Crystals of space group Fm-3m that contain antimony: search by band gap

Target: band gap = 0.818 eV ± 0.200 eV. Candidates: 12 crystals of space group Fm-3m that contain antimony. Method: LDA (VWN) in FLEUR MaX-R8.1, one candidate per run. Crystal structures were relaxed beforehand with r2SCAN. The mean atomic mass of each candidate, known beforehand, is given in the table.

```
candidate   mean atomic mass (u)
Cs3SbBr6                   99.99
Cs2AgSbCl6                 70.81
Tl3SbBr6                  121.43
Pt7Sb                     185.92
Ni7Sb                      66.58
Pd7Sb                     108.34
Ba2LuSbO6                  66.74
Ba2YSbO6                   58.13
Ba2LaSbO6                  63.13
Li3Sb                      35.65
Ir7Sb                     183.41
Rb2AgSbCl6                 61.33
```

For crystals of space group Fm-3m that contain antimony, earlier results indicate that the band gap is mostly smaller where the mean atomic mass is higher. The search uses this as a guide.

The first candidate is Rb2AgSbCl6, with a band gap of 1.105 eV. The value is above the target, which calls for a higher mean atomic mass. Cs2AgSbCl6, at 70.81 u, gives 1.146 eV. The result for Cs2AgSbCl6 runs counter to the expected trend and moves away from the target, which shows that more than the mean atomic mass is involved. Further candidates are calculated. Since the value lies above the target, Cs3SbBr6 is chosen for its higher mean atomic mass of 99.99 u. It yields 2.730 eV. The result for Cs3SbBr6 moved away from the target, contrary to the rule of thumb, so the mean atomic mass does not determine the outcome alone. The search continues. Since the value lies above the target, Pt7Sb is chosen for its higher mean atomic mass of 185.92 u. It yields 0.000 eV. The result falls short of the target. The next candidate has a lower mean atomic mass: Ir7Sb (183.41 u), giving 0.000 eV. The value is below the target, which calls for a lower mean atomic mass. Tl3SbBr6, at 121.43 u, gives 0.794 eV. This crystal is the one sought, and the search ends after six runs.